A wanted minimum direct gap within a set of crystals of space group Cm

Which of these 12 crystals of space group Cm has a minimum direct gap of 0.826 eV, within 0.090 eV? We calculate the minimum direct gap with PBEsol in VASP, one candidate at a time. Before these calculations, the structures had been relaxed with PBE, which is not the method used for the values here. The mean atomic mass of all candidates is known beforehand and is given in the table.

| candidate | mean atomic mass (u) |
|---|---|
| Zn2CdSe2S | 72.2 |
| HfSiGeN4 | 47.9 |
| ScAlGa4N6 | 36.2 |
| Mg2ZnCdSe4 | 67.8 |
| YAlGa4N6 | 39.9 |
| AlIn3P4 | 61.9 |
| Si11Ge | 31.8 |
| Mg2ZnCdS4 | 44.3 |
| Mg2ZnCdTe4 | 92.1 |
| Ga3AlAs4 | 67.0 |
| Lu2TaPO8 | 57.5 |
| NaZr2HO5 | 31.8 |

Among crystals of space group Cm, a higher mean atomic mass has mostly gone with a smaller minimum direct gap in earlier results. This tells us where to look first.

For Lu2TaPO8, our first candidate, the calculation gives 3.301 eV. That is too high, so we turn to a crystal with a higher mean atomic mass: Zn2CdSe2S, with 72.2 u. It gives 0.833 eV. So this crystal fits the target within the tolerance, and we stop here.